At which biaxial strain in the (001) plane does the band gap of RuO4 (C2/c) come to 4.82 eV, within 0.01 eV? This is determined with G0W0@PBEsol in VASP 6.6.1. Structural relaxation was carried out beforehand with r2SCAN+D3(BJ). Runs exist for -2, -1, 0, +1 and +2 % and for no other setting.

The calculation at 0 % comes first and gives 4.76 eV. The result is below the target. To find the direction, a second run is made at −2 %, which gives 4.63 eV.

A straight line through the last two runs reaches the target at about +0.9 %. The nearest available setting, +1 %, gives 4.81 eV. This is within tolerance of the target, and the search ends.